At what pressure does Cu3Pt (Cu3Au type) reach a lattice parameter a of 3.6722 Å, to within 0.0020 Å? Calculations with MEAM in LAMMPS answer this. Any answer must be taken from the settings that can actually be run, which are 0, 1.5, 3 and 4.5 GPa.

A first calculation at 0 GPa yields 3.7052 Å.

So far the result is too high, and we know that pressure usually shortens the lattice parameters. That points to 3 GPa as the next setting. It gives 3.6830 Å.

From a straight line through the last two runs, the target should lie near 4.5 GPa. A run at 4.5 GPa, the nearest setting on offer, gives 3.6726 Å.

The target is reached at 4.5 GPa, with a value of 3.6726 Å. The search took three runs.